Goal: among 11 crystals of space group Fm-3m, one with an elastic constant C12 of 27 GPa, within 3 GPa. I run LDA in VASP on the candidates one after the other.

Earlier calculations give the following volumes per atom for the candidates:

| candidate | volume per atom (Å³) |
|---|---|
| SrCaTi2O6 | 11.293 |
| LiHf2BiO6 | 13.100 |
| Li3Au | 14.194 |
| Ba2ZrSnO6 | 14.063 |
| Li3Sb | 16.499 |
| SrZr2PbO6 | 13.873 |
| Cs2NaAlF6 | 14.704 |
| Cs2TeCl6 | 28.518 |
| Cs2NaBiF6 | 17.780 |
| SrHf2PbO6 | 13.497 |
| AlAg3 | 15.767 |

Earlier results for crystals of space group Fm-3m show that those with a larger volume per atom mostly have a lower elastic constant C12. I use this to choose the next candidate. For SrZr2PbO6, the first candidate, the result is 89 GPa. Above target. Next candidate: Cs2NaBiF6, volume per atom 17.780 Å³, which is larger. It gives 26 GPa. Close enough to 27 GPa. This is the one.